Setting the volume per atom of ScAl5N6 (C2/m) by varying the strain along [010] under uniaxial stress

Which strain along [010] under uniaxial stress gives ScAl5N6 (C2/m) a volume per atom of 8.708 Å³, within 0.010 Å³? We address this with PBEsol calculations in VASP. Calculations are available only at -2, -1, 0, +1 and +2 %.

At 0 %, the first calculation yields 8.816 Å³.

The result to date is too high. The next step follows from the fact that stretching a crystal usually gives it more volume. Setting −2 % gives 8.701 Å³. The search is complete after two runs, as this result lies within the tolerance.